The effective electron mass as a criterion for choosing among crystals that contain silicon

There are 9 crystals that contain silicon to choose from. We look for one with an effective electron mass of 0.297 mₑ, within 0.020 mₑ, calculating one candidate at a time with PBEsol in VASP 6.6.1. The table below lists the band gap of each candidate, as known from earlier calculations.

```
candidate,structure,band gap (eV)
ZnAg2SiTe4,I-4,0.590
WSi3Pb3O12,R3,3.743
CaAu2SiS4,I222,0.914
SiGe2SnO8,Cmm2,1.723
SiGeO4,P-6m2,4.166
SiGe5Sn3C9,P31m,1.117
HfSiSnO6,P2,3.477
Si2Bi2O7,Fd-3m,2.614
Na2ZnSiO4,C222_1,3.158
```

The choice is guided by a trend seen in earlier results for crystals that contain silicon. In these, the effective electron mass is mostly larger where the band gap is larger. For WSi3Pb3O12, the first candidate, the calculation yields 3.485 mₑ. Since the value is too high, the next candidate should have a smaller band gap. For ZnAg2SiTe4 (0.590 eV), the result is 0.069 mₑ. By a linear estimate from the last two results, the target corresponds to a band gap near 0.800 eV. The closest remaining candidate is CaAu2SiS4 (0.914 eV), which yields 0.267 mₑ. The straight line through the previous two results points to a band gap of about 0.963 eV. The nearest candidate left is SiGe5Sn3C9, whose band gap is 1.117 eV. The result is 0.321 mₑ. After four runs, the search has not found the wanted crystal. The results and the guiding rule place its band gap between 0.914 eV and 1.117 eV, with 0.297 mₑ as the aim. No untried candidate falls in this interval. The nearest value came from SiGe5Sn3C9, with 0.321 mₑ.